The aim here is a density of 4.0 g/cm³ for ZrHf3S8 (P2/m), to within 0.1 g/cm³, by adjusting the share of Hf replaced by Ti. Each trial is a calculation with PBE+D3(BJ) in VASP. Only the following settings can be computed: 0, 33.3, 66.7 and 100 %.

The first run, at 100 %, gives 3.6 g/cm³.

The first run already used a setting at one end of the available range, and its result came out too low. That leaves only settings on one side to try, so the next run uses 66.7 %. It gives 4.3 g/cm³.

The target of 4.0 g/cm³ falls in the gap between two neighbouring settings, 66.7 % and 100 %. Both results stay outside the tolerance, so no setting qualifies. The best available is 66.7 %, giving 4.3 g/cm³, while a straight-line estimate between the two points to about 81 %.